A minimum optical phonon frequency of 49 cm⁻¹, within 3 cm⁻¹, is the target for a search among 8 crystals of three elements. Each candidate is calculated in turn with PET-OMat-S in UPET 0.3.1. Values of bulk modulus from earlier calculations are available for all candidates. They are given below.

| candidate | structure | bulk modulus (GPa) |
|---|---|---|
| In2SeS2 | C2 | 64 |
| Al5Cu3Ir | Imm2 | 110 |
| CoNi9Pt2 | P4/mmm | 203 |
| NbAl3Ni2 | P4/mmm | 155 |
| Rb3Ag3As2 | R-3m | 19 |
| Pb7Se3S4 | R3m | 48 |
| Cr6InSi | Pm-3 | 182 |
| Ta2NbMo3 | P4/mmm | 218 |

The choice is guided by earlier results for crystals of three elements, in which a higher bulk modulus mostly came with a higher minimum optical phonon frequency.

1. Calculation of the first candidate, CoNi9Pt2, yields 83 cm⁻¹.
2. With the result too high, Al5Cu3Ir is calculated next, as its bulk modulus of 110 GPa is lower. The value obtained is 80 cm⁻¹.
3. A lower bulk modulus is sought because the last value is too high. The candidate Pb7Se3S4 (48 GPa) is taken and gives 20 cm⁻¹.
4. The last two results, joined by a straight line, point to a bulk modulus of about 78 GPa. The candidate In2SeS2, with 64 GPa, lies closest and gives 48 cm⁻¹.

The crystal sought is thereby found, and no further candidates are examined.